Calculations with r2SCAN in the unnamed plane-wave code were performed for one candidate at a time, in order to identify among 11 crystals that contain silver one whose mean nearest-neighbour distance is 2.48 Å, within 0.03 Å.

The following table gives the known mean atomic mass of every candidate.

\begin{tabular}{lrr}
\hline
candidate & structure & mean atomic mass (u) \\
\hline
TaAgPt3 & Cm & 174.81 \\
MgAg2GeSe4 & I-4 & 78.57 \\
Cd2AgCCl & Imma & 76.03 \\
LiNb2AgO6 & R3 & 39.66 \\
VAg3O4 & C2/c & 54.82 \\
AgAu5Sn6 & P-3m1 & 150.41 \\
CuAg3Pd2Sn2 & Pm & 104.68 \\
Ag2S & antifluorite & 82.60 \\
AlCd2AgTe4 & P1 & 108.76 \\
Zr4Ti4CdAg3 & I4mm & 82.70 \\
AgBiF4 & Cmmm & 65.47 \\
\hline
\end{tabular}

Among crystals that contain silver, a higher mean atomic mass has been found in earlier results to go mostly with a larger mean nearest-neighbour distance, and the choice of candidates was guided accordingly.

First, AgBiF4 was calculated, yielding a mean nearest-neighbour distance of 2.29 Å.

A crystal with a higher mean atomic mass was needed after this low value, and Ag2S, at 82.60 u, was calculated, giving 2.68 Å.

A straight line through the last two results indicates a mean atomic mass near 73.82 u. Among those left, Cd2AgCCl (76.03 u) is nearest and gave 2.44 Å.

As the value fell short of the target, MgAg2GeSe4, whose mean atomic mass is higher at 78.57 u, was calculated next and gave 2.47 Å.

This crystal was therefore identified as the one sought, after four runs.